### Screening crystals of space group I-4m2 for a target minimum direct gap

I have 12 crystals of space group I-4m2 to choose from, and I want one with a minimum direct gap of 1.95 eV within 0.08 eV. I compute the minimum direct gap for one candidate at a time, with PBE in CP2K. For each candidate, the mean nearest-neighbour distance from earlier calculations is listed below.

```
candidate  mean nearest-neighbour distance (Å)
Zr2TiSiO8                               1.7988
LaV2InO8                                1.8330
NaAgPdH4                                1.8773
Si2GeSnO8                               1.7132
Zn3SeS2                                 2.3891
Al3SbAs2                                2.5364
Al2GaSb3                                2.7016
Hf2SiPbO8                               1.8986
Ga2InN3                                 2.0235
LaTi2TaO8                               1.8965
AlB2P3                                  2.0708
Al2InSb3                                2.7349
```

Earlier results for crystals of space group I-4m2 indicate that the minimum direct gap tends to be smaller when the mean nearest-neighbour distance is larger, so I chose candidates with this in mind.

First I calculated Al2GaSb3, and the minimum direct gap is 0.59 eV. Since the result is too low, I moved to AlB2P3, whose mean nearest-neighbour distance is smaller at 2.0708 Å. The result is 0.76 eV. The value is too low. So the next pick is Zr2TiSiO8, whose mean nearest-neighbour distance is smaller, at 1.7988 Å. It gives 3.54 eV. Drawing a straight line through the two latest results suggests a mean nearest-neighbour distance of roughly 1.9544 Å. The closest remaining crystal is Hf2SiPbO8, at 1.8986 Å, which yields 1.97 eV. This crystal is the one that matches the target of 1.95 eV, so the search is complete.